Choosing the share of Ru replaced by Os that gives RuP2 (Pnnm) a wanted volume per atom

This search concerns RuP2 (Pnnm) and its volume per atom. The target is 14.79 Å³, with a tolerance of 0.01 Å³. The setting to vary is the share of Ru replaced by Os, and the runs use PET-OMat-S in UPET. The available settings are limited to 0, 25, 50, 75 and 100 %.

We begin with a run at 0 %. This gives 14.72 Å³. The first run was made at a setting at one end of the range, and its value was too low, so only settings on one side remain. The next run therefore uses 50 %, which gives 14.86 Å³. A linear estimate from the last two runs puts the target near 25 %. The closest setting that can be used is 25 %. The run there gives 14.79 Å³. The result lies within the tolerance. The search took three runs in total.